We sought the biaxial strain in the (001) plane at which the band gap of K2TaNbO6 (P4mm) reaches 1.588 eV to within 0.009 eV, using PBE calculations in VASP. Runs are available at -2, -1, 0, +1 and +2 % and at no other settings.

An initial calculation at -1 % returned 1.627 eV. With the value too high and only one run available, the direction was uncertain, so a second calculation was carried out at +1 %. It gave 1.533 eV. A linear estimate based on the last two runs places the target near -0.2 %. We therefore calculated at 0 %, the closest available setting, and obtained 1.582 eV. With this value inside the tolerance, the search was concluded.